Question: which of 12 crystals that contain gallium has an effective hole mass of 0.226 mₑ, within 0.020 mₑ? The effective hole mass is calculated one candidate at a time with r2SCAN in VASP. Known minimum direct gaps of the candidates, from earlier calculations:

```
candidate,structure,minimum direct gap (eV)
Al2GaInP4,Cm,2.11
NaGaS2,I-42d,3.28
AlGaSbAs,I2_12_12_1,1.12
Ga2BSbAs2,P3m1,1.02
GaCd2CuS4,I-42m,0.98
GaP,zinc blende,2.34
ZrGaAu,half-Heusler,0.88
Ga4SbAsP2,I-42m,0.97
Ga4CdSb4Se,R3m,0.37
Ga3InAs4,I-42m,0.61
ScAlGaN3,P3m1,2.44
Al2Ga2SiO8,Cm,4.15
```

Among crystals that contain gallium, a larger minimum direct gap has mostly gone with a larger effective hole mass in earlier results. The search uses this to pick candidates.

The first candidate is Ga4SbAsP2. Its effective hole mass comes out as 0.155 mₑ. Too low, so a crystal with a larger minimum direct gap is next: Ga2BSbAs2 (minimum direct gap 1.02 eV). It gives 0.149 mₑ. The rule of thumb fails for Ga2BSbAs2: its result moved away from the target. So minimum direct gap is not the only factor. The search goes on. To bring the value up, AlGaSbAs is chosen for its larger minimum direct gap (1.12 eV). Result: 0.221 mₑ. This crystal meets the target within the tolerance. The search stops here.